We search for the pressure at which the minimum direct gap of SnTeO4 (Cmmm) equals 3.633 eV within 0.004 eV, using PBE0@PBE in GPAW 26.7.0. The structures used here come from an earlier relaxation with PBEsol. Runs can only be done at 0, 5, 10 and 15 GPa. Nothing in between is available.

At 0 GPa, the first calculation yields 3.441 eV.

Run 1 was at an end of the available range. The value was too low. The search continues on the one remaining side. Setting 5 GPa gives 3.528 eV.

The linear estimate from the last two runs puts the target near 11.0 GPa. We run at 10 GPa, the closest setting, and obtain 3.635 eV.

This lies within the tolerance, and the search ends.

For reference, the runs are collected here in the order in which they were carried out.

```json
[
  {"pressure (GPa)": 0, "minimum direct gap (eV)": 3.441},
  {"pressure (GPa)": 5, "minimum direct gap (eV)": 3.528},
  {"pressure (GPa)": 10, "minimum direct gap (eV)": 3.635}
]
```